Question: which of 12 films that contain lanthanum has a work function of 1.36 eV, within 0.10 eV? The work function is calculated with PBE in SIESTA 5.4.2, one candidate at a time. Each candidate has a known mean nearest-neighbour distance from earlier work. The values are these:

```
candidate         crystal structure                     film  mean nearest-neighbour distance (Å)
LaCo2B2(100)                 I4/mmm                    7.1 Å                                 2.13
Sr6CaLa(111)                      –  14 Å, La at the surface                                 3.88
SrLa(11-20)                 WC type                    7.7 Å                                 3.74
CaLaNi4Si4(100)                   –   8 Å, Ca at the surface                                 2.41
Sr3La3P2I10(001)                  –    9 Å, P at the surface                                 3.09
SrLaI4(001)                       –    9 Å, I at the surface                                 3.29
LaYNi4Si4(100)                    –    8 Å, Y at the surface                                 2.41
LaAu(110)                         –  10 Å, La at the surface                                 3.13
LaTiSi2(100)                 Pmn2_1                    9.3 Å                                 2.62
La2ZnAu(110)                 P4/mmm                   10.7 Å                                 3.13
LaC2(110)                    I4/mmm                    5.5 Å                                 1.77
LaGa2(11-20)                 P6/mmm                   10.7 Å                                 2.81
```

The choice rests on earlier results for films that contain lanthanum. In these, the work function mostly falls as the mean nearest-neighbour distance rises. Start with La2ZnAu(110). Result: 2.14 eV. The result is above the target. So the next pick is SrLa(11-20), with a larger mean nearest-neighbour distance of 3.74 Å. It gives 1.34 eV. The result is within the tolerance. The search ends with this crystal.